This section searches 8 crystals that contain oxygen for one with a minimum direct gap of 5.99 eV within 0.10 eV. Each candidate's minimum direct gap is calculated in turn with G0W0@PBEsol, using VASP. Note on method: the structures were relaxed with PBEsol ahead of, and independently of, the calculations reported here.

The table below lists the known mean atomic mass of each candidate.

| candidate | mean atomic mass (u) |
|---|---|
| Na2GeO3 (Cmc2_1) | 27.77 |
| Al3GaO6 (Cm) | 24.67 |
| InGaZnO4 (R3m) | 44.85 |
| SiGeN2O (Cm) | 28.95 |
| Mg2TiSiO6 (R3) | 22.06 |
| In2Si2O7 (C2/m) | 36.16 |
| MgZn3O4 (Amm2) | 35.56 |
| MgZn2O3 (P3m1) | 33.84 |

In earlier work on crystals that contain oxygen, those with a higher mean atomic mass were mostly found to have a smaller minimum direct gap. Candidates are picked with this in mind. A first calculation, for Al3GaO6, returns 5.62 eV. Since the result is below the target, Mg2TiSiO6 is chosen next for its lower mean atomic mass of 22.06 u. Its result is 6.02 eV. The result is within tolerance of the target, which identifies this as the crystal sought.